The aim was to find the strain along [001] under uniaxial stress that brings the minimum direct gap of ZrO2 (Pca2_1) to 4.521 eV, within 0.003 eV. The calculations used r2SCAN+rVV10 in VASP. Only the settings -1.6, -0.8, 0, +0.8 and +1.6 % can be computed.

The starting point was 0 %, which gave 4.482 eV. The value was too low, but one run cannot show the direction. We therefore ran a second calculation at +0.8 % and obtained 4.447 eV. A linear estimate from the last two runs places the target near -0.89 %. We used the nearest available setting, -0.8 %, and obtained 4.512 eV. The last run approached the target but did not reach it. The next run, further along at -1.6 %, yielded 4.526 eV. The search ends without a suitable setting. The neighbouring settings -1.6 % and -0.8 % bracket the target of 4.521 eV. Both results lie outside the tolerance. The nearer result is 4.526 eV, obtained at -1.6 %. Linear interpolation places the target at about -1.31 %.